The task is to find the biaxial strain in the (001) plane at which Na2Li3F5 (I4/mmm) has a volume per atom of 10.35 Å³, within 0.05 Å³. Calculations with PBEsol in Quantum ESPRESSO provide the answer. Only the settings -3, -1.5, 0, +1.5 and +3 % are available for runs.

The search begins at 0 %, which gives 10.13 Å³. So far the result is too low. We know that stretching a crystal usually gives it more volume. This tells us which side to search, and the next run uses +3 %, which gives 10.59 Å³. From a linear estimate, the target lies at about +1.4 %. You run the nearest setting, +1.5 %, which gives 10.35 Å³. That meets the target within the tolerance. The search ends here, after three runs.